We have been determining, by calculation with PBE in VASP, which biaxial strain in the (0001) plane gives GaInSbP (P3m1) a mean nearest-neighbour distance of 2.604 Å to within 0.002 Å. Only the settings -1.6, -0.8, 0, +0.8 and +1.6 % were available for runs, and no values between them have been computed.

Our starting point was 0 %, where the calculation gave 2.594 Å. Since stretching a crystal usually moves its atoms apart, and the value found so far was too low, the search shifted to +1.6 %, where the result was 2.611 Å. A linear estimate from the latest two points places the target at roughly +0.94 %, and the run at the nearest setting, +0.8 %, returned 2.604 Å. The result matches the target of 2.604 Å within the tolerance, and with three runs made the search was finished.